**AlN (wurtzite): which biaxial strain in the (10-10) plane gave the in-plane stress we were after**

We wanted to find the biaxial strain in the (10-10) plane at which AlN (wurtzite) had an in-plane stress of -2.71 GPa, give or take 0.30 GPa. For that we ran MEAM in LAMMPS 22 Jul 2025. Only the settings -1, -0.5, +0.5 and +1 % are admissible for the calculations.

Our first try was at -0.5 %, which came out at -1.51 GPa. Since more stretching needs more tensile stress, and our value was too high, we went to -1 % next. It came out at -2.82 GPa. This was close enough to -2.71 GPa, so no further runs were needed. Between the runs, an interpolation put exactly -2.71 GPa at roughly -0.958 %.